Among 12 crystals that contain molybdenum, we look for one with a volume per atom of 22.400 Å³, to within 0.200 Å³. Each candidate is calculated in turn with rev-vdW-DF2, using VASP 6.6.1.

The table below lists the known mean atomic mass of each candidate.

\begin{tabular}{lr}
\hline
candidate & mean atomic mass (u) \\
\hline
WMoSe4 (P-6m2) & 99.28 \\
CrMoSe2S2 (P3m1) & 61.67 \\
TaMoSe2S2 (P2/m) & 83.16 \\
WMoTe2S2 (Cm) & 99.85 \\
NbMoTeSe3 (P3m1) & 92.23 \\
Mo2TeSeS2 (P3m1) & 77.10 \\
WMo3Se2S6 (Imm2) & 68.50 \\
Ti2WMoS8 (Pm) & 52.67 \\
MoSbBr (P-6m2) & 99.20 \\
NbMoN2 (P4/mmm) & 54.22 \\
Zr2MoSnS8 (P3m1) & 54.47 \\
TaMoTe4 (P-3m1) & 131.22 \\
\hline
\end{tabular}

In earlier results for crystals that contain molybdenum, the mean atomic mass and the volume per atom mostly rise together: a higher mean atomic mass tends to come with a larger volume per atom. This informs which candidate we take.

The first candidate is WMo3Se2S6, and its volume per atom comes out as 18.558 Å³.

Too low. The next candidate, NbMoTeSe3, has a higher mean atomic mass of 92.23 u and gives 22.280 Å³.

This crystal satisfies the requirement, and we can stop after two runs.